The target is a maximum zone-centre phonon frequency without LO shift of 636 cm⁻¹, within 20 cm⁻¹. The candidates are 11 crystals of space group R3. Each is calculated in turn with SevenNet-0+D3(BJ) in SevenNet.

The table gives the mean nearest-neighbour distance for each candidate. These values come from earlier calculations.

```
candidate,mean nearest-neighbour distance (Å)
Sc2Br3Cl3,2.549
KLiTaNbSe6,2.544
ScIn3O6,2.116
Sc2Br3F3,2.281
MgZnSn2O6,2.050
Al3InO6,1.899
AlIn3O6,2.008
KLiTaNbS6,2.381
Y2AlGaO6,1.976
Lu2AlGaO6,1.995
LaY2ScO6,2.196
```

We limit the rule to crystals of space group R3. For these, earlier results show that a larger mean nearest-neighbour distance mostly means a lower maximum zone-centre phonon frequency without LO shift. The next candidate is chosen accordingly.

1. The first candidate is Y2AlGaO6. Its maximum zone-centre phonon frequency without LO shift comes out as 712 cm⁻¹.
2. The value is too high. We choose ScIn3O6, whose mean nearest-neighbour distance is larger, at 2.116 Å. It returns 583 cm⁻¹.
3. The linear estimate from the last two results is a mean nearest-neighbour distance of about 2.058 Å. The closest remaining candidate is MgZnSn2O6, with 2.050 Å. Its result is 602 cm⁻¹.
4. The value falls short of the target. We pick a smaller mean nearest-neighbour distance. Lu2AlGaO6 has 1.995 Å and yields 659 cm⁻¹.
5. The last two results define a straight line. It reaches the target at a mean nearest-neighbour distance of roughly 2.017 Å. The nearest candidate left is AlIn3O6, at 2.008 Å, which gives 614 cm⁻¹.

The search is complete, with no crystal found. The bounds on the mean nearest-neighbour distance are 1.995 Å and 2.008 Å. They come from the results so far together with the guiding rule. Every untried candidate lies outside them. The closest result belongs to AlIn3O6, at 614 cm⁻¹.